## A mean nearest-neighbour distance to order: picking from crystals of three elements

The goal is a crystal with a mean nearest-neighbour distance of 2.423 Å, within 0.040 Å, from a pool of 12 crystals of three elements. Calculations with RPBE+D3, run in VASP, check the candidates one by one. We already have the mean atomic mass of each crystal, as listed here.

```json
[
  {"candidate": "InAlSb2", "structure": "P-4m2", "mean atomic mass (u)": 96.3},
  {"candidate": "LiAlSi", "structure": "P4/nmm", "mean atomic mass (u)": 20.7},
  {"candidate": "BiBrO", "structure": "P4/nmm", "mean atomic mass (u)": 101.6},
  {"candidate": "AlB3As4", "structure": "P-43m", "mean atomic mass (u)": 44.9},
  {"candidate": "ZnGeN2", "structure": "P-6m2", "mean atomic mass (u)": 41.5},
  {"candidate": "AlInP2", "structure": "Pmn2_1", "mean atomic mass (u)": 50.9},
  {"candidate": "InB3P4", "structure": "P-43m", "mean atomic mass (u)": 33.9},
  {"candidate": "GaCuS2", "structure": "Pmn2_1", "mean atomic mass (u)": 49.3},
  {"candidate": "Cd3HgTe4", "structure": "P-43m", "mean atomic mass (u)": 131.0},
  {"candidate": "InB3N4", "structure": "P-43m", "mean atomic mass (u)": 25.4},
  {"candidate": "CaLiBi", "structure": "P4/nmm", "mean atomic mass (u)": 85.3},
  {"candidate": "Ga3AlAs4", "structure": "Amm2", "mean atomic mass (u)": 67.0}
]
```

A pattern from earlier results for crystals of three elements helps here: those whose mean atomic mass is higher mostly have a mean nearest-neighbour distance that is larger.

1. For Ga3AlAs4, the first candidate, the result is 2.472 Å.
2. That is too high, so the next candidate should have a lower mean atomic mass: AlInP2, at 50.9 u. It gives 2.414 Å.

That matches the target of 2.423 Å within the tolerance, so the search ends with this crystal.